## Matching a target volume per atom within crystals that contain tungsten

This entry searches 9 crystals that contain tungsten for one whose volume per atom is 14.834 Å³ to within 0.200 Å³. Candidates are calculated one after another with SevenNet-0, using SevenNet 0.13.0. For each candidate, the table gives the mean atomic mass, which is known in advance.

<table>
<tr><th>candidate</th><th>mean atomic mass (u)</th></tr>
<tr><td>Zr2V2WMo (C2/m)</td><td>94.02</td></tr>
<tr><td>CoPdW8Si2 (P422)</td><td>141.02</td></tr>
<tr><td>ZnWO4 (P2/c)</td><td>52.20</td></tr>
<tr><td>HfW3C2 (P6_3/mmc)</td><td>125.67</td></tr>
<tr><td>TiCr2WC2 (P4mm)</td><td>59.95</td></tr>
<tr><td>YbWSnO6 (P4mm)</td><td>63.51</td></tr>
<tr><td>NbW (Cmmm)</td><td>138.37</td></tr>
<tr><td>TaNb3W4Mo4 (Cm)</td><td>131.57</td></tr>
<tr><td>W2MoSi6 (Fmmm)</td><td>70.24</td></tr>
</table>

Among crystals that contain tungsten, a higher mean atomic mass has generally gone together with a larger volume per atom in earlier results, which helps to decide which candidate to try.

First to be calculated is HfW3C2, which comes out at 13.766 Å³. That is too low, so a crystal with a higher mean atomic mass is chosen next: CoPdW8Si2, whose mean atomic mass is 141.02 u. It gives 14.855 Å³. This result lies within the tolerance, and the crystal is the one sought.